Controlling the uniaxial stress of Nb2W2As3P5 (Cm) with the strain along [010] under uniaxial stress: a worked exercise

The uniaxial stress of Nb2W2As3P5 (Cm) depends on the strain along [010] under uniaxial stress. We look for the strain along [010] under uniaxial stress at which it equals −2.378 GPa, within 0.300 GPa. All runs use PET-OMat-S in UPET 0.3.1. The calculations are limited to the settings -2, -1, +1 and +2 %.

We begin at +2 %. The result is 3.754 GPa.
Physics helps here: more stretching needs more tensile stress. The current value is too high. So we move to +1 %. Its result is 2.046 GPa.
We draw a straight line through the last two results. It meets the target near −1.6 %. We run at −2 %, the closest setting, and get −3.276 GPa.
The results at −2 % and +1 % bracket the target. The next run is at −1 %, between the two. This gives −1.674 GPa.
No available setting meets the tolerance. The target −2.378 GPa falls between the results for −2 % and −1 %, which are neighbours. We report −1 % as the closest, giving −1.674 GPa. Linear interpolation puts the target near −1.4 %.